Objective: identify which of 13 crystals of three elements has a density of 4.88 g/cm³, within 0.20 g/cm³. The density is calculated with SevenNet-0 in SevenNet, one candidate at a time.

Known mean atomic mass for all candidates:

```
candidate	structure	mean atomic mass (u)
MgZn4O5	Cm	36.58
MnCoGe	P6_3/mmc	62.17
BaAg2Se2	P-3m1	102.20
TiAu4Pt4	Cm	179.56
TiAl2Ag	P4/mmm	52.43
Ni4Si3Ge	R3	48.96
Co2CuAg	R3m	72.32
CsAgO	I4/mmm	85.59
HfSiC2	P6_3mc	57.65
In2Os2O7	Fd-3m	65.64
Zr2Nb3N5	C2/m	53.12
NaNbO3	P4/mbm	32.78
TiMoC	I-4m2	51.94
```

Guide for crystals of three elements: a higher mean atomic mass mostly means a higher density, according to earlier results.

First run: Ni4Si3Ge, giving 6.88 g/cm³. Since the value exceeds the target, NaNbO3 is chosen next for its lower mean atomic mass of 32.78 u. Result: 4.37 g/cm³. By a linear estimate from the last two results, the target lies at a mean atomic mass near 36.07 u. MgZn4O5, at 36.58 u, is the closest remaining candidate and gives 4.90 g/cm³. This is the crystal sought, and the search ends.